## Tuning the volume per atom of GaSe (P6_3/mmc) through the biaxial strain in the (0001) plane

This section searches for the biaxial strain in the (0001) plane at which GaSe (P6_3/mmc) has a volume per atom of 24.3 Å³, within 0.1 Å³. The runs use PET-OMat-S+D3(BJ) in UPET. No values are stored for settings other than -0.8, 0, +0.8 and +1.6 %.

Starting at 0 % gives a value of 24.6 Å³. It is known that stretching a crystal usually gives it more volume. With the current value too high, the next setting is −0.8 %, and it gives 24.3 Å³. With the target of 24.3 Å³ met within the tolerance, the search ends.